Our aim was to find a candidate among 11 films that contain germanium with an electron affinity within 0.1 eV of 7.2 eV. The calculations were done one crystal at a time in SIESTA with PW91. We did not relax the structures in this step. They had already been relaxed with PBE.

The table below lists the band gap of each candidate, taken from earlier calculations.

```
candidate        crystal structure             film  band gap (eV)
SiGe(110)              zinc blende  4.0 Å, H-capped           2.26
Si5Ge(11-20)                  P3m1  5.9 Å, H-capped           1.54
Si2GeC(11-20)                  R3m            3.6 Å           0.84
SiGe2(100)                  Pmn2_1  8.0 Å, H-capped           1.36
GeSe2(010)                    Fdd2           10.1 Å           1.03
GeSnO4(010)                   Cmmm           10.0 Å           0.75
Ba6SiGeI4(010)                Fdd2            7.1 Å           0.80
HfGeO4(100)                   Cmmm            9.9 Å           0.42
Ge2SnTe2Se(010)                 Cm            6.3 Å           0.83
Si3Ge4Sn2C(010)                 Cm            3.9 Å           0.68
Si4GeSn(010)                  Imm2  6.1 Å, H-capped           1.13
```

For films that contain germanium, a larger band gap usually goes along with a smaller electron affinity, based on earlier results. This helped us choose the next candidate.

The first candidate is GeSnO4(010), and its electron affinity comes out as 6.4 eV. This is too low, so next we tried a crystal with a smaller band gap: HfGeO4(100), whose band gap is 0.42 eV. It gives 7.2 eV. This matches 7.2 eV within the tolerance, so the search is over.